The aim is to identify, among 13 films with (10-10) faces, a crystal with a surface energy of 1.412 J/m² within 0.070 J/m², calculating the surface energy of one candidate after another with EAM in LAMMPS 22 Jul 2025. The following table gives, for each candidate, the mean nearest-neighbour distance obtained in earlier calculations.

```
candidate     crystal structure    film  mean nearest-neighbour distance (Å)
ZrAl2(10-10)           P6_3/mmc  13.7 Å                               2.7796
Ni(10-10)                   hcp   6.5 Å                               2.4787
NiPt(10-10)                R-3m   3.9 Å                               2.4949
TiAl(10-10)               P-3m1   5.1 Å                               2.7557
Ti(10-10)                   hcp  12.7 Å                               2.8871
Re(10-10)                   hcp  11.9 Å                               2.7148
Mg5Au(10-10)                R32   4.6 Å                               2.9616
TaCu(10-10)                R-3m   5.6 Å                               2.5751
NiAu(10-10)                R-3m   4.1 Å                               2.5482
W2Mo(10-10)           CdI2 type  15.4 Å                               2.7016
AlAg(10-10)                R-3m   6.7 Å                               2.7727
AlNi(10-10)                R-3m   6.2 Å                               2.4346
Ru(10-10)                   hcp   4.7 Å                               2.6505
```

Within films with (10-10) faces, previous results suggest that a larger mean nearest-neighbour distance usually comes with a lower surface energy, so the mean nearest-neighbour distance serves as a guide.

The search opens with Ni(10-10), for which the result is 1.863 J/m².

To bring the result down, a crystal with a larger mean nearest-neighbour distance is needed, and TaCu(10-10), with a mean nearest-neighbour distance of 2.5751 Å, gives 2.030 J/m².

The result for TaCu(10-10) moved away from the target, against the rule of thumb, so the mean nearest-neighbour distance is clearly not all that counts. The search continues nonetheless. As the result is too high, the search moves to a larger mean nearest-neighbour distance and takes W2Mo(10-10) (2.7016 Å), which comes out at 2.987 J/m².

With W2Mo(10-10) the value went the wrong way, despite what the mean nearest-neighbour distance suggested, so more than the mean nearest-neighbour distance is at work here. Further candidates follow. As the result is too high, the search moves to a larger mean nearest-neighbour distance and takes Mg5Au(10-10) (2.9616 Å), which comes out at 0.560 J/m².

By a linear estimate from the last two results, the target corresponds to a mean nearest-neighbour distance near 2.8703 Å. The closest remaining candidate is Ti(10-10) (2.8871 Å), which yields 1.364 J/m².

This result lies within the tolerance, and the crystal is the one sought.